The goal is to find, among 11 crystals of space group I4mm, a crystal with a formation energy of -2.987 eV/atom. A deviation of 0.100 eV/atom is accepted. The formation energy of each candidate is computed separately with PBEsol in CP2K 2026.2. The candidates and their volumes per atom, known from earlier calculations, are shown in the table below.

| candidate | volume per atom (Å³) |
|---|---|
| VWO5 | 16.4 |
| HfSnPb2O6 | 14.1 |
| TaSbS5 | 32.7 |
| GaIn4As4P | 21.8 |
| LaCo2SiGe | 16.3 |
| NaLaTiO4 | 12.8 |
| CdHgSn2PbS5 | 23.5 |
| Cs2TeBr5Cl | 35.7 |
| TiTaNbC3 | 10.6 |
| ZrTiPb2O6 | 13.5 |
| HfTiPb2O6 | 13.1 |

For crystals of space group I4mm, earlier results link the volume per atom and the formation energy. Where the volume per atom is larger, the formation energy is mostly higher. This guides the selection.

The search begins with CdHgSn2PbS5, which gives a formation energy of -0.439 eV/atom. This is too high. A crystal with a smaller volume per atom is next: NaLaTiO4, with 12.8 Å³. It gives -3.006 eV/atom. The tolerance is met by this crystal. The search took two runs in total.